The task was to identify which of 16 crystals that contain phosphorus has a maximum zone-centre phonon frequency without LO shift of 1052 cm⁻¹ within 30 cm⁻¹. The maximum zone-centre phonon frequency without LO shift was computed successively for individual candidates with AM05 in VASP. For each candidate, the volume per atom is already available from earlier calculations and is given in the table below.

| candidate | volume per atom (Å³) |
|---|---|
| Al2SbP (R3m) | 24.716 |
| B6P (R-3m) | 8.671 |
| B3PN2 (I-4m2) | 7.583 |
| InP (wurtzite) | 25.498 |
| YP (rock salt) | 21.988 |
| HfPN3 (Amm2) | 14.184 |
| Ga3CuP2Te2 (P-4m2) | 23.368 |
| BPO4 (I-4) | 10.918 |
| Al4SbP3 (P-43m) | 22.512 |
| La2Be3P4 (P-6m2) | 21.741 |
| In3Sb2P (Imm2) | 31.537 |
| CaPbPBr (Pmm2) | 38.579 |
| Ga3CuP2Se2 (P-4m2) | 20.884 |
| In4Sb3P (P-43m) | 32.422 |
| SrPbPBr (Pmm2) | 41.664 |
| Ga3CuP2S2 (P-4m2) | 19.282 |

The choice of candidates was guided by earlier results for crystals that contain phosphorus, in which a larger volume per atom mostly goes with a lower maximum zone-centre phonon frequency without LO shift. The calculation for Ga3CuP2Te2, taken first, gives 339 cm⁻¹. Since the result is too low, B3PN2, whose volume per atom is smaller at 7.583 Å³, was calculated next, giving 1038 cm⁻¹. With the tolerance met, this crystal is identified as the one sought.